# Finding the strain along [0001] under uniaxial stress that gives TaN (WC type) a chosen maximum zone-centre phonon frequency without LO shift

Let me now determine at which strain along [0001] under uniaxial stress the maximum zone-centre phonon frequency without LO shift of TaN (WC type) equals 478.39 cm⁻¹ to within 3.00 cm⁻¹. I calculate it with PBE, running the unnamed code. Runs are possible at 0, +1.2, +2.4 and +3.6 %, and at no other settings.

I begin at 0 %, which gives 529.80 cm⁻¹. My first run used a setting at one end of the range, and the value came out too high. That leaves settings on one side only, so I try +1.2 % next, which gives 509.97 cm⁻¹. If the value changed linearly, the target would be reached at about +3.1 %. The closest available setting is +3.6 %. It gives 479.42 cm⁻¹. The result lies within the tolerance of the target, so I am done after three runs.

The table below lists all the runs I have just described, in the order in which I made them.

```
strain (%),"max. phonon at Γ, no LO shift (cm⁻¹)"
0,529.80
1.2,509.97
3.6,479.42
```